We sought the pressure at which the isotopically pure lattice thermal conductivity at 300 K of MgSe (wurtzite) reaches 17.70 W/(m K), within 0.60 W/(m K), using PET-OMat-S calculations in UPET 0.3.1. Within this study, runs can be made at 0, 1.5, 3, 4.5 and 6 GPa and at no other setting.

A first calculation at 0 GPa results in 19.94 W/(m K). 1.5 GPa was tried next, because the first run, made at the end of the range of settings, gave a value that was too high and left candidates on one side only. It gave 17.64 W/(m K). This lies within the tolerance, and the search for 17.70 W/(m K) ended after two runs.